Search among point defects in crystals that contain aluminium for a crystal with a prescribed defect formation energy

The search concerned 11 point defects in crystals that contain aluminium. A defect formation energy of 3.130 eV, with a tolerance of 0.060 eV, was to be found, and the candidates were calculated one at a time at the r2SCAN level with VASP 6.6.1. From earlier calculations, the following values of maximum shift of a host atom are available for the candidates.

```
candidate   crystal structure                                                            defect  max. shift of a host atom (Å)
V2AlC                P6_3/mmc                                       C vacancy, cell of 31 atoms                           0.02
Al5GaAs3P3               P3m1                                  P interstitial, cell of 49 atoms                           1.10
AlInB2P4                  R3m                                      Al vacancy, cell of 31 atoms                           0.29
TiTaNbAl9                Fmm2        Al vacancy (next to 8 Al, 2 Ta and 2 Ti), cell of 35 atoms                           0.16
AlGaB4N6                   Pm                         N vacancy (site 3 of 6), cell of 23 atoms                           0.18
CrAl                   P4/nmm                                      Al vacancy, cell of 31 atoms                           0.12
AlBAs2             I2_12_12_1                        As vacancy (site 3 of 3), cell of 31 atoms                           0.55
TiAl6W                   C2/m  Ti-on-Al antisite (next to 8 Al, 2 Ti and 2 W), cell of 24 atoms                           0.11
Ti3Al8Mo                 Imm2                        Al vacancy (site 1 of 8), cell of 23 atoms                           0.09
MgAlB4                   Immm                                       B vacancy, cell of 23 atoms                           0.17
MgAl4CdO8               F-43m                               Mg-on-Al antisite, cell of 28 atoms                           0.16
```

The selection is guided by earlier results for point defects in crystals that contain aluminium, in which a larger maximum shift of a host atom mostly went with a higher defect formation energy.

The search was started with the Al vacancy in TiTaNbAl9. Its defect formation energy was found to be 2.814 eV.

A result below the target was obtained, so the Al vacancy in AlInB2P4 was selected, having a larger maximum shift of a host atom of 0.29 Å. The calculation gave 3.161 eV.

This crystal meets the tolerance and is recorded as the result of the search, which required two runs.